At what pressure does the band gap of In2SeS (P3m1) reach 0.49 eV, within 0.01 eV? Calculations with LDA in FLEUR answer this. Before these calculations, each structure was relaxed with PBE+D3(BJ). The available settings are 0, 1.5, 3 and 4.5 GPa. No others can be computed.

We start at 0 GPa and get 0.26 eV. The value from the first run is too low. That run used an extreme setting, so every remaining setting lies on one side. We try 3 GPa next and get 0.40 eV.

A linear estimate from the last two points gives about 4.9 GPa. We run the closest available setting, 4.5 GPa, and get 0.49 eV. That is within the tolerance, so no further run is needed. Total: three runs.